The aim is to find the strain along [001] under uniaxial stress at which the minimum optical phonon frequency of GeSnO4 (I-4m2) equals 135 cm⁻¹, within a tolerance of 1 cm⁻¹. The calculations use PBE+D3(BJ) in CP2K. The set of settings at which calculations were possible is limited to -1.2, 0, +1.2 and +2.4 %.

A first run is made at 0 %, giving 131 cm⁻¹. Being too low, the first value calls for a second run, since the appropriate direction cannot be inferred from one result. At +1.2 %, the value is 135 cm⁻¹. This lies within the tolerance around the target of 135 cm⁻¹, and the search ends after two runs.